# The lattice parameter a of Al2CdS4 (I-4) versus the pressure, and where it meets the target

Which pressure brings the lattice parameter a of Al2CdS4 (I-4) to 5.3544 Å, give or take 0.0100 Å? The calculations below, done with PBEsol in SIESTA, settle it. Settings other than 0, 2, 4 and 6 GPa could not be run, so only those values are covered.

I began at 0 GPa and got 5.5129 Å. The value so far is too high. Since pressure usually shortens the lattice parameters, the next setting to try is 2 GPa, which gave 5.4296 Å. Based on a straight line through the previous two runs, about 3.8 GPa should do it. Running at 4 GPa, the nearest option, gives 5.3579 Å. That is within tolerance of the target, so the search stops here.

For reference, this table lists every run from the steps above, in order.

```
pressure (GPa)   a (Å)
0               5.5129
2               5.4296
4               5.3579
```